**Pressure as a control on the lattice parameter c of CdGeAs4P2 (P-6m2)**

The task was to find the pressure that brought the lattice parameter c of CdGeAs4P2 (P-6m2) to 13.2075 Å, within 0.0200 Å. Calculations were done with PBE+D3(BJ) in VASP. Only the settings 0, 3, 6 and 12 GPa were accessible to the calculations.

A first run at 0 GPa gave 13.3657 Å.

So far the value had been too high. As pressure usually shortens the lattice parameters, the search continued at 3 GPa, where the result was 13.2142 Å.

The value was within the tolerance, which ended the search.